# Biaxial strain in the (100) plane needed to reach a target density for Ba4ZrTiSn2O12 (I4/mmm)

At which biaxial strain in the (100) plane does the density of Ba4ZrTiSn2O12 (I4/mmm) reach 6.750 g/cm³, within 0.010 g/cm³? Calculations with PBEsol in SIESTA answer this. Sampling is restricted to -1, 0, +1 and +2 %, with nothing in between.

A first calculation at 0 % returns 6.651 g/cm³. It is known that stretching a crystal usually lowers its density. With the current value too low, that points to −1 %, and the run there gives 6.744 g/cm³. This falls within the tolerance, so the search for 6.750 g/cm³ ends with two runs.